### Looking through crystals of space group I-4 for a given band gap

We're looking among 14 crystals of space group I-4 for one with a band gap of 1.702 eV, give or take 0.200 eV. Each candidate is calculated with HSE06@PBE in GPAW 26.7.0, one after the other. Before these calculations, the crystal structures had already been relaxed with PBEsol. For each candidate the mean atomic mass is already available, as listed below.

| candidate | mean atomic mass (u) |
|---|---|
| Al4GaAsP4 | 38 |
| AlInAg2Te4 | 108 |
| Al4AsP3O16 | 22 |
| ZrHf5N8 | 78 |
| BaZrHfPbO6 | 71 |
| CaZrHfPbO6 | 61 |
| ZnIn2Se4 | 87 |
| In2HgSe4 | 107 |
| MgZrHfPbO6 | 60 |
| Zn5Te4Se | 92 |
| Y2WSiO8 | 43 |
| SrZrHfPbO6 | 66 |
| AlNO4 | 17 |
| HfZn4SiO8 | 43 |

The choice is guided by earlier results for crystals of space group I-4, in which a higher mean atomic mass mostly came with a smaller band gap.

1. The first candidate is Al4GaAsP4, which gives 2.246 eV.
2. We're over the target, so the next candidate should have a higher mean atomic mass. Y2WSiO8 has 43 u, and it comes out at 4.733 eV.
3. The rule of thumb doesn't hold for Y2WSiO8: the result got further from the target, so other things matter besides the mean atomic mass. Since that's too high, we look for a higher mean atomic mass. For ZnIn2Se4 the mean atomic mass is 87 u, and the result is 1.800 eV.

So this crystal is the match, and the search ends after three runs.